We search 11 crystals that contain hafnium for a Young's modulus of 178.4 GPa, within 10.0 GPa, with one PET-OMAD-S calculation in UPET 0.3.1 per candidate.

From earlier calculations, the candidates have the following mean nearest-neighbour distances.

```
candidate   structure  mean nearest-neighbour distance (Å)
HfGeN2         P4/mmm                                2.248
Zr2HfN3          Cmcm                                2.245
HfAs        rock salt                                2.679
HfTaN            P31m                                2.176
HfSiO          P4/nmm                                2.209
Zr2Hf3N5         C2/m                                2.237
LaHfN2           R-3m                                2.340
HfWCN            P31m                                2.205
HfPt2          I4/mmm                                2.767
Hf2TaC3          Immm                                2.255
Hf6W6Bi3Sb         R3                                2.726
```

Among crystals that contain hafnium, a larger mean nearest-neighbour distance has mostly gone with a lower Young's modulus in earlier results. The choice is guided by this.

We start with HfPt2, whose Young's modulus comes out as 158.5 GPa. A smaller mean nearest-neighbour distance should raise the result, so Hf6W6Bi3Sb (2.726 Å) is calculated next, giving 173.7 GPa. It is thus the crystal sought, identified after two runs.